# Matching a target minimum direct gap within a set of crystals that contain phosphorus

Calculations with r2SCAN+rVV10, performed in VASP for one candidate at a time, are used to find which of 8 crystals that contain phosphorus has a minimum direct gap of 1.059 eV to within 0.060 eV. Prior to these calculations, all structures were relaxed with PBE.

As a basis for the selection, the table lists the previously known mean atomic mass of each candidate.

```
candidate  structure  mean atomic mass (u)
Al6AsP5         P3m1                 32.64
Na4P3Br3        Imm2                 42.46
AlGaInP3        P3m1                 50.74
GaIn4P5        I-4m2                 68.39
Ga5As3P2         R3m                 63.53
CdHgPCl         Pmm2                 94.86
In5As3P2         R3m                 86.08
Al5As3P2         R3m                 42.16
```

Among crystals that contain phosphorus, a higher mean atomic mass has in earlier results mostly gone with a smaller minimum direct gap, and the selection is guided accordingly.

1. The search begins with GaIn4P5, which gives 0.939 eV.
2. The value is below the target. A lower mean atomic mass is therefore sought, and Ga5As3P2 (63.53 u) is calculated next, giving 1.031 eV.

This crystal therefore meets the target of 1.059 eV, and the search concludes after two runs.